Question: at which biaxial strain in the (0001) plane does the mean nearest-neighbour distance of Lu2YSc3O9 (P3m1) reach 2.155 Å, within 0.003 Å? Calculations with r2SCAN in VASP answer it. Runs are possible only at -3, -1.5, 0, +1.5 and +3 %.

The first run, at 0 %, gives 2.177 Å. Because stretching a crystal usually moves its atoms apart, a value that is too high calls for a step toward -3 %. That run yields 2.137 Å. A straight line through the last two results puts the target at roughly -1.7 %. At -1.5 %, the nearest setting available, the value is 2.156 Å. This lies within the tolerance, so the search ends after three runs.

Here are the runs, listed in the order in which they were carried out.

```
strain (%),mean nearest-neighbour distance (Å)
0,2.177
-3,2.137
-1.5,2.156
```